For NiAs (NiAs type), the question is which biaxial strain in the (10-10) plane gives a mean nearest-neighbour distance of 2.423 Å, with a tolerance of 0.001 Å. The runs use PBEsol in VASP 6.6.1. Calculations are available only at -1.5, 0, +1.5 and +3 %.

At +1.5 %, the first calculation gives 2.421 Å. The value found up to this point is too low. Stretching a crystal usually moves its atoms apart, so the search moves to +3 %, where the result is 2.423 Å. This meets the target of 2.423 Å within the tolerance, which ends the search.